# Finding the pressure that gives Zr3PbO4F6 (Fm-3m) a chosen change in volume per atom

Calculations with r2SCAN in the unnamed plane-wave code are used to find the pressure at which Zr3PbO4F6 (Fm-3m) has a change in volume per atom of -3.4 %. A deviation of up to 0.4 % is accepted. Runs can only be done at 4, 8, 12 and 16 GPa.

The search starts at 12 GPa. The result is -5.8 %. Too low so far. To learn the direction, a second run is made at 8 GPa, giving -4.1 %. The target is still ahead in the same direction. The next run is at 4 GPa. It gives -2.2 %. No available setting meets the target. The neighbouring settings 4 GPa and 8 GPa give results on either side of -3.4 %, but both miss the tolerance. Closest is 8 GPa, at -4.1 %. Linear interpolation puts the target at about 6.5 GPa.